# Searching crystals of space group Pm for a chosen formation energy

Among 17 crystals of space group Pm, we look for one whose formation energy is -1.32 eV/atom, give or take 0.08 eV/atom, using PBEsol in VASP to calculate one candidate after another. The following table lists the mean nearest-neighbour distance of the candidates, known from earlier calculations.

```
candidate      mean nearest-neighbour distance (Å)
GaIn5Sb3As3                                   2.65
Al4Ga3InAs2P6                                 2.38
Ti2PtMoSi4                                    2.47
Ta2NbCN2                                      2.08
Al5Ga2InAs6P2                                 2.43
GaAl3N4                                       1.90
InAg9AuGe                                     2.86
BaCaZr2O6                                     2.15
HfTi2TaSi8                                    2.51
Ni2PtIrSi4                                    2.32
Mg3CdCu4O8                                    1.95
ZrTaPd2Si4                                    2.51
NiAg2Sn                                       2.69
Fe2CoPdB4                                     1.95
CoNi6PtSi8                                    2.28
InAu                                          2.79
Ti2SnPb3O9                                    2.03
```

The search is guided by earlier results for crystals of space group Pm, in which a larger mean nearest-neighbour distance usually came with a higher formation energy. The search starts with Al4Ga3InAs2P6, whose formation energy turns out to be -0.43 eV/atom. Since the result is too high, the search turns to Ta2NbCN2, whose mean nearest-neighbour distance is smaller at 2.08 Å. Its result is -1.01 eV/atom. A straight-line estimate from the last two runs calls for a mean nearest-neighbour distance of around 1.92 Å. Next comes GaAl3N4, the nearest remaining candidate at 1.90 Å, which gives -1.29 eV/atom. This is the crystal the search was looking for, found after three runs.